**Picking a crystal by net spin moment per atom from among crystals that contain bismuth**

Our goal is to find, among 11 crystals that contain bismuth, a crystal with a net spin moment per atom of 1.394 μB, to within 0.060 μB. The net spin moment per atom is calculated with PBE in VASP 6.6.1, one candidate at a time. From earlier calculations, we already know the density of states near the Fermi level of each candidate:

```
candidate              DOS within 0.2 eV of the Fermi level (states/eV per atom)
NbCu2BiO6 (R-3)                                                              0.7
BaSrCrBiSe6 (F-43m)                                                          0.9
Fe2RuBiO6 (R3)                                                               0.6
CsMn2Bi2 (I4/mmm)                                                            0.8
BaCo2Bi2O (P4/mmm)                                                           1.1
DyPtBi (half-Heusler)                                                        2.7
Tb2BiO2 (I4/mmm)                                                             1.7
Al2RuBiO6 (R3)                                                               0.4
VSi2BiS2 (P4mm)                                                              0.5
EuBi2ClO4 (P4/mmm)                                                           0.5
La2RuBiO6 (R3)                                                               0.5
```

Earlier results for crystals that contain bismuth show that those with a higher density of states near the Fermi level mostly have a larger net spin moment per atom, and we use this to guide the choice. We start with BaSrCrBiSe6, and its net spin moment per atom comes out as 0.248 μB. As the result falls short of the target, Tb2BiO2, with a higher density of states near the Fermi level of 1.7 states/eV per atom, is calculated next and gives 2.372 μB. A straight line through the last two results puts the target at a density of states near the Fermi level of about 1.3 states/eV per atom. Of the crystals left, BaCo2Bi2O comes closest with 1.1 states/eV per atom, and it gives 0.553 μB. Let's take stock after three runs. Going by the results so far and the rule we used to steer the search, the crystal we want should have a density of states near the Fermi level between 1.1 states/eV per atom and 1.7 states/eV per atom. None of the candidates we haven't tried yet falls in that window, so the search ends here without a match. The closest we got was BaCo2Bi2O, at 0.553 μB.